### The band gap of crystals that contain hafnium and a search for a chosen value

Suppose we want a crystal with a band gap of 3.45 eV, give or take 0.10 eV, among 11 crystals that contain hafnium. We calculate the band gap of the candidates one by one with LDA, using GPAW. Keep in mind that a different method, PBEsol, was used to relax the crystal structures before these calculations were done.

The table below gives the known mean atomic mass of each candidate.

| candidate | mean atomic mass (u) |
|---|---|
| HfSi3O8 (Fmm2) | 33 |
| ZrHfO4 (Pmmm) | 56 |
| SrHfC3N6 (R3) | 35 |
| CaHfAu10 (P6/mmm) | 182 |
| HfTiSi4 (Amm2) | 56 |
| ZrHf2SnO8 (Immm) | 58 |
| Hf2SN2 (P-3m1) | 83 |
| HfSi5N8 (R-3m) | 31 |
| ZrHfC2 (R-3m) | 73 |
| HfPtSi2 (Pmmm) | 107 |
| HfSn3O8 (P2/m) | 55 |

Earlier results for crystals that contain hafnium show that those with a higher mean atomic mass mostly have a smaller band gap. We used this to guide our choice of candidates.

1. We begin the search with ZrHf2SnO8 and obtain a band gap of 2.53 eV.
2. That lies below the target, so we move to SrHfC3N6, which has a lower mean atomic mass of 35 u. The calculation gives 3.41 eV.

This crystal fulfils the target of 3.45 eV. It is the one we were looking for, found after two runs.